The runs below search for the share of In replaced by Ga that gives In2O3 (R-3c) a band gap of 1.95 eV, allowing 0.08 eV either way. They were done with SCAN in VASP 6.6.1. Structural relaxation was done beforehand with PBEsol, and the values here were calculated on those structures. The data set contains runs for 0, 25, 50, 75 and 100 %, and for no other settings.

A first run is made at 100 %. It gives 3.36 eV. The first run used a setting at one end of the available range, and its value came out too high. Only settings on one side of it remain, so the next run uses 50 %. It gives 2.30 eV. A straight line through the last two runs reaches the target at about 33 %. The nearest available setting is 25 %, which gives 1.92 eV. This is within the tolerance, and the search ends after three runs.

All runs from this section appear in the table that follows, listed in the order they were made.

```
share replaced (%)  band gap (eV)
100                          3.36
50                           2.30
25                           1.92
```